This search uses PBE in VASP to find out at which strain along [001] under uniaxial stress the mean nearest-neighbour distance of Co3Ni5Si8 (Pm) comes to 2.2807 Å, within 0.0006 Å. Runs can be done only at -2, -1, 0, +1 and +2 %, and at no other settings.

We start at 0 %, which gives 2.2825 Å. So far the result is too high, and stretching a crystal usually moves its atoms apart. That points to -2 %, and the run there gives 2.2770 Å.

Using a straight line through the two latest runs, the estimate is about -0.7 %. The nearest setting available is -1 %. Result: 2.2794 Å. This one has no exact answer. -1 % and 0 % sit next to each other and their results enclose 2.2807 Å, but both are outside the tolerance. -1 % gives the closest value, 2.2794 Å. Drawing a straight line between the two results, the target would be reached at around -0.6 %.